Calculations with PET-OMAD-S in UPET search 9 crystals of space group R3m that contain selenium for an elastic constant C11 of 112.15 GPa, within 1.00 GPa, one candidate at a time. Previous calculations fix the volume per atom of every candidate. The table below gathers these results.

```
candidate,volume per atom (Å³)
Hg2TeSe,31.726
Cd2SnPb2Se5,25.441
Hg2SeS,27.036
AuSbTeSe,24.223
Sn2Pb5Se2S5,25.891
Zn2TeSe,25.164
Cd2TeSe,31.120
HgCdSe2,28.464
Hg5Te3Se2,32.301
```

The search draws on a trend among crystals of space group R3m that contain selenium: in earlier results, those with a larger volume per atom mostly show a lower elastic constant C11. For the first candidate, Hg2TeSe, the calculation gives 65.81 GPa. To raise the result, the next candidate is AuSbTeSe, whose volume per atom of 24.223 Å³ is smaller. It gives 112.00 GPa. This crystal is the one the search looks for, so the search ends.